Adjusting the biaxial strain in the (001) plane to set the density of CsPbCl3 (cubic perovskite)

The question was at which biaxial strain in the (001) plane the density of CsPbCl3 (cubic perovskite) would reach 4.052 g/cm³, within 0.010 g/cm³. Calculations with PBE in Quantum ESPRESSO 7.5 were used to answer it. Only the settings -1.6, -0.8, 0, +0.8 and +1.6 % were open to calculation.

The first run, at 0 %, gave 3.950 g/cm³. The current result was too low. As stretching a crystal usually lowers its density, the setting was moved to −1.6 %, where the value came out at 4.057 g/cm³. With this value inside the tolerance, the search was complete after two runs. Interpolating between the runs, exactly 4.052 g/cm³ would have been reached at about −1.525 %.